The task is to determine the share of Si replaced by Sn that brings the shear modulus of Si (diamond) to 40.59 GPa, allowing a deviation of 2.00 GPa. Each run is a MACE-MPA-0 calculation in MACE 0.3.16. Consider only 0, 12.5, 50, 75 and 100 %, since runs at any other setting are not possible here.

At 75 %, the calculation yields 14.00 GPa.

Too low. To learn which way to move, a second run follows at 100 %, giving 10.69 GPa.

Since the step increased the distance to the target, the next setting is 50 %, on the opposite side. It yields 26.13 GPa.

The line through the two most recent results meets the target at roughly 3 %. Rounded to an available setting, this is 0 %, giving 49.14 GPa.

From the last two runs, a linear estimate gives 19 %. The run at the nearest setting, 12.5 %, yields 39.58 GPa.

This lies within the tolerance, and the search ends.